### Finding the pressure that gives MoSi2 (I4/mmm) a chosen c-axis thermal expansion coefficient at 300 K

Which pressure gives MoSi2 (I4/mmm) a c-axis thermal expansion coefficient at 300 K of 7.11 ×10⁻⁶/K, to within 0.04 ×10⁻⁶/K? PBEsol runs in VASP settle this. Only the settings 0, 1.5, 3, 4.5 and 6 GPa are available for runs.

The search starts at 0 GPa, which gives 7.53 ×10⁻⁶/K.

An extreme setting was tried first, and its value is too high. The search therefore moves to the remaining side, starting with 3 GPa, which yields 7.09 ×10⁻⁶/K.

That is within the tolerance. The search stops here, after two runs.

Interpolation between the runs puts exactly 7.11 ×10⁻⁶/K at about 2.86 GPa.